# Searching crystals with the rock-salt structure for a target minimum direct gap

This record asks which of 8 crystals with the rock-salt structure has a minimum direct gap of 5.366 eV, to within 0.200 eV. The minimum direct gap is calculated for one candidate at a time with revPBE in GPAW. Geometry relaxation was done separately with PBEsol, and the resulting structures were used as they stood.

The mean atomic mass of each candidate is already known and is listed below.

```
candidate  mean atomic mass (u)
NaBr                      51.45
LiBr                      43.42
KBr                       59.50
PbS                      119.63
PbSe                     143.09
NaCl                      29.22
LiF                       12.97
KH                        20.05
```

For crystals with the rock-salt structure, earlier results link a higher mean atomic mass to a smaller minimum direct gap in most cases, so candidates were chosen with this in mind.

A first calculation for KBr returns 4.675 eV. Too low. Moving to a lower mean atomic mass, the search takes NaBr, at 51.45 u, which returns 4.402 eV. The result for NaBr moved away from the target, against the rule of thumb, so mean atomic mass does not decide the matter on its own. The search continues. With the result too low, the next choice is NaCl, which has a lower mean atomic mass (29.22 u). The calculation gives 5.489 eV. As this is close enough to the target of 5.366 eV, no further crystals were examined.